We searched 11 crystals that contain zirconium for one with a maximum zone-centre phonon frequency without LO shift of 517.5 cm⁻¹, to within 10.0 cm⁻¹. Candidates were calculated one after the other with PET-OMat-S in UPET. Earlier calculations give the volume per atom of every candidate. These values are collected in the table below.

| candidate | structure | volume per atom (Å³) |
|---|---|---|
| ZrMo3N4 | Cmmm | 10.558 |
| Zr3Ru2WSi3 | Amm2 | 16.296 |
| ZrTlCuN2 | P-4m2 | 18.622 |
| PbZrO3 | cubic perovskite | 14.677 |
| Zr2CoAg | Amm2 | 18.589 |
| ZrTi3NbN5 | I4mm | 10.493 |
| Sc2ZrN3 | P-3m1 | 11.717 |
| ZrHf2TiN4 | C2/m | 11.355 |
| ZrZn2 | cubic Laves | 16.956 |
| ZrTiVC2 | R3m | 12.608 |
| CaZrPt6B | P4mm | 16.306 |

The choice is guided by earlier results for crystals that contain zirconium: those with a larger volume per atom mostly have a lower maximum zone-centre phonon frequency without LO shift.

1. Starting with ZrHf2TiN4, we obtain a maximum zone-centre phonon frequency without LO shift of 545.8 cm⁻¹.
2. Since the result is too high, we moved to a larger volume per atom and calculated ZrTiVC2 (12.608 Å³), obtaining 630.9 cm⁻¹.
3. The rule of thumb fails for ZrTiVC2, whose result lies further from the target. The volume per atom alone does not determine the outcome, so we proceed with further candidates. Since the result is too high, we moved to a larger volume per atom and calculated PbZrO3 (14.677 Å³), obtaining 517.0 cm⁻¹.

This crystal therefore meets the requirement, and no further candidates need to be calculated.